**Pressure needed to reach a target lattice parameter c in K2ZrWO6 (P4/mmm)**

Using PBEsol in VASP, we determine at which pressure the lattice parameter c of K2ZrWO6 (P4/mmm) comes to 8.005 Å, within 0.010 Å. The data set covers the settings 0, 3, 6, 9 and 12 GPa and no others.

The search starts at 0 GPa, and the value there is 8.158 Å. Because pressure usually shortens the lattice parameters, a result that is too high tells us which side to search on. The next run uses 3 GPa and gives 8.099 Å.

The last two results, joined by a straight line, reach the target at about 7.8 GPa. Taking the nearest available setting, 9 GPa, gives 8.002 Å. Since this lies within the tolerance, the search is finished.